## A target change in volume per atom among cadmium-doped crystals that contain oxygen

The question is which of 8 cadmium-doped crystals that contain oxygen has a change in volume per atom of -1.11 % to within 0.20 %. The change in volume per atom is obtained candidate by candidate from MACE-MPA-0+D3(BJ) calculations in MACE.

For reference, the table lists the distance to the site's neighbours of each candidate, taken from earlier calculations.

| candidate | crystal structure | defect | mean distance to neighbours (Å) |
|---|---|---|---|
| ScGaO3 | R3c | Cd-doped, cell of 40 atoms | 2.29 |
| BaTiO3 | Amm2 | Cd-doped, cell of 40 atoms | 2.23 |
| AlGaO3 | C2/m | Cd-doped, cell of 30 atoms | 2.24 |
| Zn2GaNO2 | Cmc2_1 | Cd-doped, cell of 36 atoms | 2.19 |
| ZnGeO3 | R-3 | Cd-doped, cell of 40 atoms | 2.16 |
| InCuO2 | R-3m | Cd-doped, cell of 28 atoms | 2.32 |
| Pt2Bi2O7 | Fd-3m | Cd-doped, cell of 44 atoms | 2.45 |
| ScGaBi2O6 | R3 | Cd-doped, cell of 40 atoms | 2.42 |

Within cadmium-doped crystals that contain oxygen, those with a larger distance to the site's neighbours have in earlier results mostly shown a smaller change in volume per atom, so the distance to the site's neighbours serves as a guide when choosing among the candidates. The search starts with Cd-doped InCuO2, for which the result is 1.01 %. The value is too high. A larger distance to the site's neighbours should help, so we take Cd-doped ScGaBi2O6, whose distance to the site's neighbours is 2.42 Å, and obtain -1.21 %. The search is thus finished after two runs, since this crystal is the one we set out to find.